Which of 13 crystals of four elements has an estimated Vickers hardness of 4.14 GPa, within 0.20 GPa? To answer this, I calculated the estimated Vickers hardness of one candidate after another with PBEsol in the unnamed code.

The formation energy of each candidate is known from earlier calculations and is listed below.

```
candidate    structure  formation energy (eV/atom)
AlGa2In2N5       I-4m2                      −0.473
Al2Ga3InP6          C2                      −0.421
Al3Ga3As4P2         P1                      −0.412
Al2Ga2SbAs3       Amm2                      −0.280
Ga3SbAsP          Imm2                      −0.233
AlGa3Sb2As2       Cmm2                      −0.201
AlGaInSb3           Cm                      −0.099
Al2Ga3Sb4As       Imm2                      −0.143
Al6Sb2AsP3        P3m1                      −0.337
AlGa3As2P2          Pm                      −0.396
AlGa2In3N6        P31m                      −0.352
Ga4In2As3P3         P1                      −0.290
Al4SbAsP2           Cm                      −0.392
```

I picked the next candidate using a trend seen in earlier results for crystals of four elements, where those with a higher formation energy mostly have a lower estimated Vickers hardness.

1. For the first candidate, Ga4In2As3P3, the calculation gives 6.08 GPa.
2. The value is above the target. Moving to a higher formation energy, I calculated AlGa3Sb2As2, whose formation energy is −0.201 eV/atom, and found 5.25 GPa.
3. Because this is too high, I picked Al2Ga3Sb4As next, with a higher formation energy (−0.143 eV/atom). The calculation yields 4.80 GPa.
4. Since the result exceeds the target, the next candidate has a higher formation energy. I took AlGaInSb3 (−0.099 eV/atom) and obtained 4.01 GPa.

This crystal is therefore the one I was looking for.